### Selection from crystals that contain arsenic by band gap

Here the question is which of 13 crystals that contain arsenic reaches a band gap of 1.11 eV within 0.05 eV, answered by calculating one candidate at a time with PBEsol+D3 in SIESTA.

Listed below is the volume per atom for each candidate, as known from earlier calculations.

\begin{tabular}{lrr}
\hline
candidate & structure & volume per atom (Å³) \\
\hline
AsSe & P-3m1 & 22.014 \\
Al2InAs3 & P3m1 & 24.568 \\
Ga3As2P & I-4m2 & 21.871 \\
AlInAs2 & R3m & 25.407 \\
Ba4As2O & I4/mmm & 31.685 \\
Al2Ga3As5 & R3m & 22.850 \\
GaIn2As3 & I-4m2 & 26.388 \\
Al3AsP2 & Imm2 & 21.221 \\
Al6SbAs3P2 & Cm & 22.998 \\
Ga4SbAs4P & Cm & 23.809 \\
AlIn4AsP4 & Cm & 24.800 \\
Al2BiAs & P3m1 & 27.067 \\
Al2AsP & P-4m2 & 21.669 \\
\hline
\end{tabular}

Among crystals that contain arsenic, a larger volume per atom has mostly gone with a smaller band gap in earlier results, and the choice of candidates follows this trend. First in line is Al2InAs3, yielding 0.95 eV. Since the value falls short, a candidate with a smaller volume per atom comes next. That is Ga4SbAs4P (23.809 Å³), which gives 0.18 eV. Contrary to the rule of thumb, the value for Ga4SbAs4P lies further from the target, which indicates that the volume per atom alone does not decide the outcome. Since the value is below the target, the next choice is Al3AsP2, whose volume per atom is smaller at 21.221 Å³. The result is 1.33 eV. A straight line through the last two results puts the target at a volume per atom of about 21.716 Å³. Of the remaining candidates, Al2AsP comes nearest (21.669 Å³) and gives 1.09 eV. This matches 1.11 eV within the tolerance, and the search ends with this crystal.